We search 11 crystals of the CdI2 type for one with a minimum optical phonon frequency of 71.89 cm⁻¹ within 6.00 cm⁻¹, calculating minimum optical phonon frequency with r2SCAN+rVV10 in the unnamed code for one candidate at a time. The mean nearest-neighbour distance of the candidates, known from previous calculations, is listed below.

```
candidate  mean nearest-neighbour distance (Å)
HfSe2                                    2.669
CoI2                                     2.785
PtTe2                                    2.703
ZrS2                                     2.565
CoBr2                                    2.578
HfS2                                     2.542
CoCl2                                    2.428
NbSe2                                    2.602
HfO2                                     2.096
TaS2                                     2.467
SiTe2                                    2.713
```

For crystals of the CdI2 type, a lower minimum optical phonon frequency is mostly found together with a larger mean nearest-neighbour distance, according to earlier results. Candidates are chosen accordingly. The search starts with ZrS2: 163.57 cm⁻¹. This is above the target, so the next candidate has a larger mean nearest-neighbour distance: CoI2, with a mean nearest-neighbour distance of 2.785 Å. It gives 73.05 cm⁻¹. As this result lies within tolerance of the target value, this crystal is the one sought.